Runs with PBEsol in the unnamed plane-wave code determine the thickness of a film with (100) faces at which GaAlN2 (P-4m2) has an ionisation energy of 5.58 eV, within 0.02 eV. Runs are possible at 4.7, 7.9, 11 and 14.1 Å only.

The initial setting is 11 Å, and the result is 5.68 eV. The result lies above the target. A second run at 14.1 Å shows the direction and gives 5.72 eV. The value moved away from the target. A run on the other side, at 7.9 Å, gives 5.59 eV. With this result inside the tolerance, the search concludes after three runs.